**The share of Pt replaced by Pd at which Pt2Ge (P-62m) reaches a given volume per atom**

To find the share of Pt replaced by Pd at which Pt2Ge (P-62m) has a volume per atom of 15.41 Å³ (within 0.02 Å³), calculations were run with r2SCAN using VASP. Within this data set, results can only be looked up at 0, 33.3, 66.7, 83.3 and 100 %.

At 66.7 %, the first calculation gives 15.28 Å³. Too low so far. A second point is needed to find the direction, and the run at 0 % gives 15.50 Å³.

From a straight line through the last two points, the target lies at about 27 %. The run at 33.3 %, which is closest to that, gives 15.40 Å³. That lies close enough to the target of 15.41 Å³, so no further runs are needed.